## Searching crystals of three elements for a target volume per atom

Goal: find, among 12 crystals of three elements, a crystal whose volume per atom is 14.9 Å³ within 0.4 Å³. Calculations use CHGNet 0.3.0 in the chgnet package, one candidate at a time.

The mean atomic mass of each candidate is already known and is listed below.

```
candidate	mean atomic mass (u)
LaMnSi (P4/nmm)	74
MgCd2O3 (Cmc2_1)	50
Sc2GeTe4 (I-4m2)	96
Cr3NiO6 (R3)	31
KNa3H4 (Pm-3m)	14
LuVO4 (I4_1/a)	48
MoTe2O9 (Cmmm)	41
Cs2SnF6 (P-3m1)	55
SrNi2Ge2 (I4/mmm)	70
Al4Ni15Ge (P4/mmm)	53
Al3BP4 (P-43m)	27
Hf2GeO6 (C222)	58
```

Guiding the choice: in earlier results for crystals of three elements, those with a higher mean atomic mass mostly had a larger volume per atom. Starting with SrNi2Ge2, the result is 17.8 Å³. Above target, so the next pick is Hf2GeO6, whose mean atomic mass, 58 u, is lower. Result: 21.9 Å³. This goes the wrong way, with Hf2GeO6 further from the target than the previous candidate. More than mean atomic mass matters here, and the search carries on. With the value too high, Cr3NiO6 comes next for its lower mean atomic mass of 31 u, and it gives 10.1 Å³. The linear estimate from the last two results is a mean atomic mass of about 42 u. Of the crystals left, MoTe2O9, at 41 u, is nearest, and it gives 15.2 Å³. This is the crystal we were looking for, so the search stops here.